The target is a formation energy of -0.3095 eV/atom, within 0.0400 eV/atom, and the candidates are 14 crystals that contain antimony. Calculations with PBEsol in GPAW are run for one candidate after another.

The candidates are listed below together with their mean atomic mass, which does not need to be calculated.

| candidate | mean atomic mass (u) |
|---|---|
| TaBi2SbO10 (P4mm) | 62.9 |
| SnBiSbTe4 (I-4m2) | 137.1 |
| Ga2SbAs (P-4m2) | 84.0 |
| ScPb2SbO6 (Fm-3m) | 67.7 |
| Na3Sb (P6_3/mmc) | 47.7 |
| Ga5Sb2As3 (Imm2) | 81.7 |
| NiSbO3 (R-3c) | 45.7 |
| Cu2Sb (P4/nmm) | 83.0 |
| KCdSb (P4/nmm) | 91.1 |
| GeSnSb4S8 (Cm) | 66.8 |
| SrHfZn3CdSb4 (Pm) | 106.2 |
| Al5Sb2As3 (Cm) | 60.3 |
| Ga3Bi2Sb (P3m1) | 124.8 |
| GeBiSbTe4 (I-4m2) | 130.5 |

Among crystals that contain antimony, a higher mean atomic mass has mostly gone with a higher formation energy in earlier results. This trend guides the choice of candidates.

1. The search begins with GeSnSb4S8, which gives -0.2549 eV/atom.
2. To bring the value down, the next candidate should have a lower mean atomic mass. The choice is Al5Sb2As3, at 60.3 u, which gives -0.2891 eV/atom.

That meets the target of -0.3095 eV/atom within the tolerance, and the search stops after two runs.